Goal: a lattice parameter b of 3.410 Å for Ni4SiGe3 (Pm), within 0.001 Å, by choosing the pressure. Method: PBEsol, run in GPAW. Only the settings 0, 1.5, 3 and 6 GPa are open to us.

First run: at 0 GPa, the result is 3.439 Å. So far the value is too high. We know that pressure usually shortens the lattice parameters. The search therefore moves to 1.5 GPa. The result is 3.431 Å. By a linear estimate, the target lies at about 5.4 GPa. The nearest setting available is 6 GPa, which yields 3.411 Å. The target was 3.410 Å. This result lies within the tolerance, so we stop after three runs.